### Exercise: searching crystals of three elements for a wanted transverse speed of sound

We have 13 crystals of three elements. We look for one with a transverse speed of sound of 3.426 km/s, within 0.100 km/s. Each candidate is calculated separately with PBE, using Quantum ESPRESSO 7.5.

We start from the mean atomic mass, which is known for all candidates:

\begin{tabular}{lrr}
\hline
candidate & structure & mean atomic mass (u) \\
\hline
SiCO4 & C222\_1 & 17 \\
AgHF2 & R-3m & 37 \\
Mg4ZnS5 & I4/m & 32 \\
NaBeAs & half-Heusler & 36 \\
CsPbI3 & cubic perovskite & 144 \\
ScIn3N4 & Pm-3m & 56 \\
NaMnF3 & cubic perovskite & 27 \\
GeSnO4 & F-43m & 43 \\
Sr2TeSe & P4/mmm & 95 \\
Sc3GaN4 & P-43m & 33 \\
ScAuSn & half-Heusler & 120 \\
ZnIn2O4 & spinel & 51 \\
Sr3CdF8 & Pm-3m & 44 \\
\hline
\end{tabular}

What do earlier results tell us? For crystals of three elements, the transverse speed of sound is mostly lower when the mean atomic mass is higher. We pick candidates with this in mind.

We start with Sr3CdF8. The result is 2.399 km/s. Too low. We move to a lower mean atomic mass and choose SiCO4 (17 u). This gives 4.861 km/s. By a linear estimate, the target needs a mean atomic mass of about 33 u. The nearest crystal left is Sc3GaN4, with 33 u. Its value is 3.495 km/s. This crystal is the one we were looking for.